Search over biaxial strain in the (0001) plane for a target density in InAs (wurtzite)

For InAs (wurtzite), the goal is a density of 5.952 g/cm³ within 0.020 g/cm³, and the biaxial strain in the (0001) plane that gives it is sought through PET-OMAD-S calculations in UPET. Only the settings -4.5, -3, -1.5 and 0 % were available for the runs.

The search begins at 0 %, with a result of 5.572 g/cm³.
So far the result is too low, and because stretching a crystal usually lowers its density, the search moves to -3 %. There the calculation gives 5.814 g/cm³.
Drawing a straight line through the last two results puts the target at about -4.7 %. Of the available settings, -4.5 % is nearest, and it gives 5.938 g/cm³.
That result lies close enough to 5.952 g/cm³, so no further run is needed.